Setting the pressure to get the target mean nearest-neighbour distance for BaAlGeH (P3m1)

I wanted to find the pressure at which BaAlGeH (P3m1) has a mean nearest-neighbour distance of 2.088 Å (tolerance 0.003 Å), so I ran UPET with PET-MAD-S 1.6 at several settings. Runs are possible only at 0, 2, 4 and 8 GPa.

The first calculation was at 2 GPa. It came out at 2.133 Å. The last result was too high, and since pressure usually brings the atoms closer together, 8 GPa was the sensible next setting. That run gave 2.090 Å. This is close enough to 2.088 Å, and the search ended with that run.